**Progress on a search of crystals of space group F-43m by formation energy**

Which of the 9 crystals of space group F-43m reaches a formation energy of −2.0540 eV/atom, within 0.0700 eV/atom? We answer this by calculating candidates one at a time with SevenNet-l3i5 in SevenNet.

The mean atomic mass is already known for each candidate and is listed in the table below.

| candidate | mean atomic mass (u) |
|---|---|
| SrCrPbBiSe6 | 103 |
| CsRbZrCl6 | 58 |
| Al5CuSe8 | 59 |
| Nb4AlTe8 | 109 |
| CoNi2Mo | 68 |
| CaZrRuPbO6 | 54 |
| GaMo4Se8 | 83 |
| V4AlTe8 | 96 |
| Ta4AlTe8 | 136 |

A useful guide comes from earlier results for crystals of space group F-43m: where the mean atomic mass is higher, the formation energy is mostly higher as well.

Our first calculation was for Ta4AlTe8. Its formation energy is −0.3698 eV/atom. That is too high, so the next candidate should have a lower mean atomic mass. We chose CoNi2Mo, whose mean atomic mass is 68 u, and it gives 0.0266 eV/atom. Here the rule of thumb fails. CoNi2Mo moves away from the target, so more than the mean atomic mass matters. Since the value is too high, we picked CaZrRuPbO6, which has a lower mean atomic mass of 54 u. The result is −2.0250 eV/atom. This crystal is the one we were looking for, so the search stops here.